The search determines the biaxial strain in the (010) plane at which the mean nearest-neighbour distance of Ti2CoNiSi2 (Amm2) reaches 2.4106 Å to within 0.0020 Å, using MACE-MPA-0 calculations in MACE 0.3.16. Results are available solely for -3, -1.5, 0, +1.5 and +3 %.

Run one, at -3 %, gives 2.3766 Å. The result is too low, and because stretching a crystal usually moves its atoms apart, the correction points toward 0 %. The run there gives 2.4102 Å. The target of 2.4106 Å is thus met within the tolerance.